The task is to find one of 10 films that contain tellurium whose electron affinity is 3.12 eV, within 0.03 eV. The electron affinity is obtained from calculations with PBE in CP2K, made for a single candidate at a time. The geometries on which these values rest were obtained earlier by relaxation with PBEsol. Previous calculations have already established the band gap of the candidates, and these values are listed here.

| candidate | crystal structure | film | band gap (eV) |
|---|---|---|---|
| Y2TeO6(10-11) | R-3 | 19.5 Å | 2.79 |
| Ge2Sb2Te5(010) | Cm | 6.0 Å | 0.43 |
| TlBiTe2(11-20) | R-3m | 9.0 Å | 0.61 |
| Zn2Te3O8(001) | C2/c | 11.5 Å | 3.26 |
| Ge3Te2S(010) | Cm | 4.0 Å | 0.79 |
| Cd4Te2SeS(010) | Cm | 4.4 Å | 2.12 |
| CdTe(110) | zinc blende | 6.9 Å | 1.70 |
| Zn5Te4Se(100) | I-4 | 14.2 Å | 1.24 |
| ZnGa2TeS3(101) | – | 9 Å, Te at the surface | 1.54 |
| GaAuTe2(11-20) | R3m | 8.9 Å | 0.51 |

Earlier results for films that contain tellurium show that those with a larger band gap mostly have a smaller electron affinity. This guides the choice among the candidates.

For the first candidate, TlBiTe2(11-20), the electron affinity is found to be 3.78 eV. The value is above the target, and the next candidate is therefore Cd4Te2SeS(010), whose band gap of 2.12 eV is larger. Its result is 3.48 eV. This is too high, so a crystal with a larger band gap comes next: Y2TeO6(10-11), whose band gap is 2.79 eV. It gives 3.14 eV. This is the crystal that was sought, and the search ends here.